Biaxial strain in the (001) plane required for a given density of CuBiTeO (P4/nmm)

For CuBiTeO (P4/nmm), the biaxial strain in the (001) plane is varied until the calculated density equals 8.706 g/cm³ within 0.008 g/cm³. All runs use MACE-MPA-0 in MACE 0.3.16. Calculations are available only at the following settings: -1, -0.5, 0, +0.5 and +1 %.

The starting point is 0 %. The result there is 8.620 g/cm³.

At this stage the result is too low. It is known that stretching a crystal usually lowers its density. The search therefore moves to -1 %, where the value is 8.703 g/cm³. This is within the tolerance of the target, and the search ends.